### A search for mean nearest-neighbour distance among crystals that contain aluminium

This search uses rigid-ion Morse in LAMMPS to calculate the mean nearest-neighbour distance of 17 crystals that contain aluminium, one at a time, until one comes to 1.8510 Å within 0.0100 Å.

Already known for all candidates is the mean atomic mass, listed below.

| candidate | mean atomic mass (u) |
|---|---|
| Al2O3 (R-3) | 20.4 |
| Sc3Zn2AlO8 (R-3m) | 30.0 |
| LiZr2AlO6 (P4/mmm) | 31.2 |
| SrTiAl2O6 (P4/mmm) | 28.5 |
| MgZnAl4O8 (F-43m) | 23.3 |
| MgAl2O4 (Imma) | 20.3 |
| CaTiAl2O6 (P4/mmm) | 23.8 |
| ScAlSi2O7 (C2) | 21.8 |
| MgScZnAl3O8 (R3m) | 24.5 |
| Ca4Al6O13 (I-43m) | 23.1 |
| MgZrAl2O6 (Pmma) | 26.5 |
| CaZrAl2O6 (P4/mmm) | 28.1 |
| Sc3AlO6 (R3) | 25.8 |
| Ti2AlCuO6 (R3) | 28.2 |
| Al2NiO4 (spinel) | 25.2 |
| ScAlO3 (C2/c) | 24.0 |
| Al4GeO8 (C2/m) | 23.7 |

The choice is guided by a trend seen earlier for crystals that contain aluminium: those with a higher mean atomic mass tend to have a larger mean nearest-neighbour distance.

1. Candidate one is MgAl2O4, and it gives 1.8146 Å.
2. Below target. Next is ScAlSi2O7, chosen for its higher mean atomic mass (21.8 u), and it gives 1.6685 Å.
3. Contrary to the rule of thumb, ScAlSi2O7 moved the result away from the target. Other factors besides mean atomic mass are at work, so the search continues. Since the value falls short, we turn to Sc3AlO6, with a higher mean atomic mass of 25.8 u. The result is 1.9963 Å.
4. A linear estimate from the last two results points to a mean atomic mass of about 24.0 u. The closest remaining candidate is ScAlO3 (24.0 u), which gives 1.9212 Å.
5. The last two results, taken on a straight line, suggest a mean atomic mass of roughly 22.3 u. Nearest to that among the rest is Ca4Al6O13 (23.1 u), giving 1.8514 Å.

This crystal meets the target, so the search is done.